# Searching crystals of two elements for a given density

Here's the question. We have 13 crystals of two elements. Which one has a density of 11.8 g/cm³, within 0.2 g/cm³? We calculate the density with r2SCAN+rVV10 in VASP, one candidate at a time.

What we know going in is the mean atomic mass of every candidate:

| candidate | structure | mean atomic mass (u) |
|---|---|---|
| ZnO | P4_2/mnm | 40.7 |
| BeTe | P-3m1 | 68.3 |
| MgTe | rock salt | 76.0 |
| ZrSi | rock salt | 59.7 |
| Ag3Sb | Pmm2 | 111.3 |
| Sb2Se3 | P-3m1 | 96.1 |
| TiCu7 | Fm-3m | 61.6 |
| Ag3Pd | Cu3Au type | 107.5 |
| YIn | CsCl type | 101.9 |
| NbO | Pm-3m | 54.5 |
| PdPb2 | I4/mmm | 173.6 |
| InTe | P-6m2 | 121.2 |
| TaSe2 | CdI2 type | 113.0 |

For crystals of two elements, a higher mean atomic mass mostly goes with a higher density. That is what earlier results show. So it guides our choice. The first run is Ag3Pd, and it gives 10.9 g/cm³. That's below the target. We go for a higher mean atomic mass: InTe, with 121.2 u. Result: 5.6 g/cm³. With InTe we drifted away from the target. So there's more to it than the mean atomic mass. Let's continue. As the result is too low, PdPb2 is calculated next, its mean atomic mass of 173.6 u being higher. It yields 11.9 g/cm³. This crystal fits. The search ends here.